Goal: a density of 8.683 g/cm³ for Ta2O5 (C2/c), within 0.004 g/cm³, by adjusting the strain along [100] under uniaxial stress. All runs use TM in VASP. Only the following settings can be used for a run: 0, +0.75, +1.5 and +2.25 %.

The first run, at 0 %, gives 8.740 g/cm³. At this point the result was too high. It is known that stretching a crystal usually lowers its density, so the next run used +1.5 % and gave 8.685 g/cm³. The search is complete after two runs, as the result falls within the tolerance.